**Searching crystals of space group I4_1/amd for a target volume per atom**

Among 9 crystals of space group I4_1/amd, we seek one with a volume per atom of 13.52 Å³ within 0.20 Å³. The calculations use SG4 as implemented in VASP, one candidate at a time.

The following table gives the known mean atomic mass for all candidates.

```
candidate  mean atomic mass (u)
Sn                          119
Al2Co                        38
Al2Cu                        39
HfCdN2                       80
MgHfN2                       58
Al2Ir                        82
Al2Ni                        38
ZrSiO4                       31
SnO2                         50
```

Previous results on crystals of space group I4_1/amd indicate that the volume per atom is mostly larger where the mean atomic mass is higher. The search relies on this trend.

We start with Al2Cu, which gives 14.75 Å³.

This exceeds the target. The next candidate has a lower mean atomic mass. We choose ZrSiO4, with 31 u, which yields 10.90 Å³.

The result is too low. We therefore pick a crystal with a higher mean atomic mass: Al2Co, at 38 u. It gives 13.63 Å³.

It matches 13.52 Å³ within the tolerance. The search ends after three runs.